One of 11 crystals that contain aluminium is to be found whose band gap is 4.4 eV, to within 0.1 eV. LDA calculations in ABINIT treat one candidate at a time. The crystal structures were relaxed beforehand with r2SCAN.

Known beforehand is the mean atomic mass of every candidate:

\begin{tabular}{lrr}
\hline
candidate & structure & mean atomic mass (u) \\
\hline
AlGa3As3P & Cm & 61.5 \\
ScAl2GaP4 & Pm & 36.6 \\
Al2InNi3 & P-3m1 & 57.5 \\
AlWN2 & P-6m2 & 59.7 \\
BaZrAl2O6 & P4/mmm & 37.9 \\
Al2InSb3 & I-4m2 & 89.0 \\
Al2BN3 & P6\_3mc & 17.8 \\
Al3GaSb4 & P-43m & 79.7 \\
BaAl2SnO6 & P4/mmm & 40.6 \\
ZrAl3 & I4/mmm & 43.0 \\
Al3GaP4 & Pm & 34.3 \\
\hline
\end{tabular}

In earlier results for crystals that contain aluminium, mean atomic masses and band gaps mostly move in opposite directions. A higher mean atomic mass thus suggests a smaller band gap. The search starts with AlWN2, which gives 0.0 eV. Too low, so next a crystal with a lower mean atomic mass: Al3GaP4, at 34.3 u. It gives 1.5 eV. Since the value is too low, the next candidate has a lower mean atomic mass: Al2BN3, with 17.8 u. Result: 4.4 eV. This matches the target of 4.4 eV, so this crystal is the one sought. The search ends after three runs.